This section determines, by calculation with PBEsol in GPAW, the biaxial strain in the (10-10) plane that gives SiC (wurtzite) a density of 3.20 g/cm³ to within 0.01 g/cm³. At settings other than -1.2, 0, +1.2 and +2.4 %, no runs could be done.

A first run is made at -1.2 %. It gives 3.27 g/cm³. The current result is too high, and stretching a crystal usually lowers its density. This fixes the side on which the next setting is chosen. At 0 % the calculation gives 3.20 g/cm³. This lies within the tolerance, and the search ends after two runs.